### Finding the pressure that gives LaAgO2 (P6_3/mmc) a chosen mean nearest-neighbour distance

We want to find the pressure at which the mean nearest-neighbour distance of LaAgO2 (P6_3/mmc) comes to 2.0941 Å, to within 0.0050 Å, and use PBE calculations in the unnamed plane-wave code for this purpose. Runs exist for 0, 5, 10 and 20 GPa and for no other settings, so the question has to be answered on this grid.

The first run, at 0 GPa, gives 2.1519 Å. Our current result is too high. We know from physics that pressure usually brings the atoms closer together. This points to 5 GPa as the next setting, and the calculation gives 2.1196 Å. A linear estimate based on the last two runs places the target at roughly 8.9 GPa. At 10 GPa, the closest setting we can use, the result is 2.0934 Å. This result is close enough to the target of 2.0941 Å, and the search stops after three runs.